The question is which of 15 crystals of the CsCl type comes within 0.3 g/cm³ of a density of 3.1 g/cm³. Calculations with PBE in VASP check one candidate at a time. The following list shows the mean atomic mass, known for all candidates.

| candidate | mean atomic mass (u) |
|---|---|
| BeCd | 60.71 |
| CaHg | 120.33 |
| BN | 12.41 |
| BiS | 120.52 |
| KBr | 59.50 |
| AgCl | 71.66 |
| KMn | 47.02 |
| SrCl | 61.54 |
| SmO | 83.18 |
| CaTl | 122.23 |
| CaO | 28.04 |
| SrV | 69.28 |
| LiAu | 101.95 |
| SiC | 20.05 |
| InH | 57.91 |

Earlier results on crystals of the CsCl type guide the selection. Where the mean atomic mass is higher, the density is mostly higher as well.

The candidate CaHg goes first and gives 7.3 g/cm³. The result exceeds the target. We move to a lower mean atomic mass and pick SrCl (61.54 u), which gives 3.5 g/cm³. A linear estimate points to a mean atomic mass of roughly 55.35 u. The closest remaining candidate is InH, with 57.91 u. It yields 6.0 g/cm³. Against the rule of thumb, InH lands further from the target. The mean atomic mass is clearly not the only factor. Since the value is too high, we choose SiC, whose mean atomic mass is lower at 20.05 u. Its result is 3.6 g/cm³. The value is too high. Next comes BN, with a lower mean atomic mass of 12.41 u, and it gives 3.3 g/cm³. This crystal meets the target of 3.1 g/cm³. The search ends after five runs.